Calculations with SevenNet-0 in SevenNet were made for one candidate after another, to find among 11 crystals that contain platinum one with a maximum zone-centre phonon frequency without LO shift of 384.39 cm⁻¹ within 8.00 cm⁻¹. For all candidates, the mean atomic mass had been known in advance:

| candidate | structure | mean atomic mass (u) |
|---|---|---|
| Co3PtSi8 | Cmmm | 50 |
| SrNiPt | Imma | 114 |
| MnNi2Pt | P2/m | 92 |
| Al4AgPtRu2 | R-3m | 77 |
| VNiPt2Si2 | Pmc2_1 | 93 |
| Fe7CoPt8 | Cmmm | 126 |
| Al4Ni2PtRu | R-3m | 65 |
| Fe3Ni2Pt | Cmmm | 80 |
| Fe2Ni2Pt3Rh | Cmmm | 115 |
| CdPtF6 | R-3m | 53 |
| Ga4NiCu4Pt | P4mm | 79 |

Earlier results for crystals that contain platinum had shown that those with a higher mean atomic mass mostly had a lower maximum zone-centre phonon frequency without LO shift. This guided the choice of candidates. VNiPt2Si2 was calculated first and gave 372.99 cm⁻¹. The value lay below the target. MnNi2Pt, with a lower mean atomic mass of 92 u, was calculated next and gave 258.30 cm⁻¹. The result for MnNi2Pt moved away from the target, against the rule of thumb, so the mean atomic mass was not all that counted. The search went on. A result that low called for a lower mean atomic mass. The next candidate, Al4Ni2PtRu, with a mean atomic mass of 65 u, gave 295.59 cm⁻¹. This was too low, so a crystal with a lower mean atomic mass came next: Co3PtSi8, with 50 u. It gave 389.46 cm⁻¹. With this result, the crystal that had been sought was found after four runs.